We look for the biaxial strain in the (001) plane at which KHf2BiO6 (Amm2) has a minimum direct gap of 3.807 eV. A difference of 0.010 eV is allowed. The runs use PBE in VASP. The choice is limited to 0, +0.8, +1.6 and +2.4 %. A run at a setting in between is not possible.

We begin with 0 % and obtain 3.828 eV. The first run already sat at an end of the range and came out too high. So the search can only move in one direction. We try +0.8 % next. It gives 3.775 eV. So none of the available settings works. The results for the neighbours 0 % and +0.8 % enclose 3.807 eV, yet both lie outside the tolerance. The nearer one is 0 %, with 3.828 eV. A straight line through both results reaches 3.807 eV near +0.32 %.